**Screening crystals of 5 elements for a chosen Debye temperature**

The task: find which of 13 crystals of 5 elements reaches a Debye temperature of 542 K, within 20 K, calculating one candidate at a time with PET-OMat-S in UPET.

For each candidate, the mean nearest-neighbour distance is known from earlier calculations:

```
candidate        structure  mean nearest-neighbour distance (Å)
Al4Cu2AsPSe4          C222                                 2.41
Mg7Zn2CdSe4S6           P1                                 2.46
AlGa2BP2N2              Pm                                 1.87
Li8V2SbAsO12            C2                                 2.00
ScGa2InB4N8             C2                                 1.72
Zr4HfTi2WN8         I4/mmm                                 2.24
In2CdSnAs3P             Cm                                 2.61
ZrHf2TiC2N2           P3m1                                 2.25
Li4Al2Ga2Te5Se3         P1                                 2.54
Ni2PdPtSi2Ge2           Pm                                 2.37
MnFe4Ni8PdPt2         Fmm2                                 2.52
Al2Ga3InAs5P            Cm                                 2.47
Mg2Cd2TeSeS2          Amm2                                 2.57
```

For crystals of 5 elements, earlier results link a larger mean nearest-neighbour distance to lower values of Debye temperature in most cases, which guides the choice of candidate.

The first result, for Mg2Cd2TeSeS2, is 216 K. Too low. Moving to a smaller mean nearest-neighbour distance, the next candidate is Li8V2SbAsO12 (2.00 Å), which yields 547 K. This is the crystal that was looked for, and the search ends.